### Search over share of Se replaced by Te for a chosen lattice parameter a in Pb2SeS (R-3m)

Aim: find the share of Se replaced by Te at which Pb2SeS (R-3m) has a lattice parameter a of 7.4261 Å, within 0.0100 Å. Calculations with HSE06 in VASP 6.6.1. Settings that can be run are limited to 0, 25, 50, 75 and 100 %.

Initial setting 50 %. Result: 7.5332 Å. Result too high, direction unknown from one point. Run at 0 % gives 7.4323 Å. That meets the target 7.4261 Å within tolerance. Search stopped after two runs.